The aim is to identify, among 15 crystals of two elements, one with a bulk modulus of 212 GPa within 7 GPa. The candidates are calculated one after the other with r2SCAN+SOC in VASP.

The volume per atom of each candidate is known from earlier calculations and is listed in the table below.

| candidate | volume per atom (Å³) |
|---|---|
| Si3As4 (P-43m) | 21.59 |
| TaP (I4_1md) | 15.77 |
| InN (rock salt) | 12.67 |
| ScN (rock salt) | 11.45 |
| Mg2Si (antifluorite) | 21.12 |
| YF3 (ReO3 type) | 20.58 |
| InSb (wurtzite) | 35.26 |
| TlCl (rock salt) | 33.07 |
| YPt3 (Cu3Au type) | 17.21 |
| Ge3As4 (P-43m) | 23.32 |
| AlN (rock salt) | 8.21 |
| InF3 (ReO3 type) | 17.80 |
| YBi (rock salt) | 31.47 |
| YPb3 (Cu3Au type) | 28.72 |
| Mg2Sn (antifluorite) | 25.84 |

The choice is guided by a trend seen in earlier results for crystals of two elements: among them, a larger volume per atom mostly goes with a lower bulk modulus.

The search begins with Mg2Si, and its bulk modulus is found to be 59 GPa. To raise the result, a crystal with a smaller volume per atom is required, and AlN, with 8.21 Å³, is selected. It gives 279 GPa. A straight line through the last two results places the target at a volume per atom of about 12.14 Å³. Of the candidates left, InN comes nearest, with 12.67 Å³, and it gives 190 GPa. If the last two results are joined by a straight line, the target corresponds to a volume per atom of about 11.57 Å³. Among the remaining crystals, ScN, at 11.45 Å³, lies nearest. It yields 215 GPa. Since this value lies within the tolerance, the crystal is identified as the one that was sought, four runs having been made in all.